Problem: at which pressure does the lattice parameter c of Co4NiGe (P-6m2) reach 4.8836 Å, within 0.0040 Å? Calculations with r2SCAN in VASP answer this. Only the following settings are available: 0, 2.5, 5 and 7.5 GPa.

Run one is made at 0 GPa and gives 4.9188 Å. So far the result is too high, and pressure usually shortens the lattice parameters. This points to 2.5 GPa as the next setting. It gives 4.8946 Å. Since the last step helped but fell short, 5 GPa comes next. It gives 4.8722 Å. Between the neighbouring settings 2.5 GPa and 5 GPa the result passes the target of 4.8836 Å, yet both miss the tolerance. So the search ends without a match. 2.5 GPa comes closest with 4.8946 Å, and a straight line between the two points gives about 3.7 GPa for the target.

Listed below, in order of execution, are the runs described so far.

```json
[
  {"pressure (GPa)": 0, "c (Å)": 4.9188},
  {"pressure (GPa)": 2.5, "c (Å)": 4.8946},
  {"pressure (GPa)": 5, "c (Å)": 4.8722}
]
```